We search 8 crystals that contain tantalum for a Young's modulus of 139.7 GPa, within 6.0 GPa. Candidates are calculated one by one with SevenNet-0 in SevenNet.

From earlier calculations, the candidates have these volumes per atom:

| candidate | volume per atom (Å³) |
|---|---|
| TiTaCr2C2 (P4mm) | 10.957 |
| HfTiTaNbN4 (P2/m) | 10.770 |
| TiTaNbN3 (Amm2) | 10.722 |
| TiTaAl2 (Pmmm) | 16.461 |
| Ca3Ta4SnO14 (R-3m) | 13.494 |
| La3Y3TaNbO14 (P1) | 14.412 |
| TaSn2BiO6 (R-3) | 15.304 |
| LuScTa2O8 (Imm2) | 12.567 |

A guide for crystals that contain tantalum: when the volume per atom is larger, the Young's modulus is mostly lower. Earlier results show this.

Ca3Ta4SnO14 is tried first. Its Young's modulus is 215.8 GPa. This lies above the target. We move to a larger volume per atom and pick TaSn2BiO6 (15.304 Å³). It gives 67.2 GPa. The last two results, joined by a straight line, point to a volume per atom of about 14.421 Å³. Nearest among the remaining crystals is La3Y3TaNbO14, with 14.412 Å³. Its result is 161.5 GPa. No crystal was found. Judging by the results and the search rule, the wanted volume per atom lies between 14.412 Å³ and 15.304 Å³. Every untried candidate falls outside this window. The nearest value came from La3Y3TaNbO14, with 161.5 GPa.